We search 9 crystals that contain oxygen for a bulk modulus of 175.8 GPa, with a tolerance of 5.0 GPa, calculating one candidate at a time with TPSS in VASP.

Earlier calculations give the mean nearest-neighbour distance of each candidate, as listed in the table below.

```
candidate	mean nearest-neighbour distance (Å)
PbTiO3 (cubic perovskite)	2.13
Ca6GeSnO2 (Fm-3m)	2.59
SiGeO4 (Cmmm)	1.82
TiSiO4 (Cmmm)	1.83
WO3 (ReO3 type)	1.92
PbZrO3 (cubic perovskite)	2.25
MgO (rock salt)	2.11
HfPbO3 (cubic perovskite)	2.23
MgO (P6_3/mmc)	2.02
```

Previous work on crystals that contain oxygen shows that a larger mean nearest-neighbour distance mostly comes with a lower bulk modulus, which gives us a sensible order in which to try the candidates. We start with PbZrO3. Its bulk modulus is calculated to be 165.4 GPa. The result is below the target, so we move to a crystal with a smaller mean nearest-neighbour distance. We choose HfPbO3 (2.23 Å), which gives 175.2 GPa. As this falls within the tolerance, the search ends with this crystal, after two runs in total.